We search 10 crystals that contain germanium for one with an electronic permittivity of 4.5 (to within 0.1), calculating candidates one by one with r2SCAN in the unnamed code. For each candidate, the band gap is already known from earlier calculations:

```
candidate,structure,band gap (eV)
HfGe3O8,P-42m,2.5
Ge3SnO8,Immm,2.1
Cd2SiGeN4,I-4,1.7
Cs4TiGeCl12,R-3m,2.6
TiSi2GeO8,C2,5.0
Ge2N2O,Cmc2_1,3.4
Ge2Se3S,C2,2.1
Th2SiGeO8,I-4m2,5.1
SiGeSn2O8,I-4m2,2.5
Si2GeSnO8,P1,3.9
```

For crystals that contain germanium, earlier results suggest that the electronic permittivity is mostly lower where the band gap is larger, and the search follows this trend. Our first calculation, for Cd2SiGeN4, yields 5.7. To bring the value down, the search moves to a larger band gap and takes HfGe3O8 (2.5 eV), which gives 4.5. This crystal fits the search, and no further candidates need to be checked.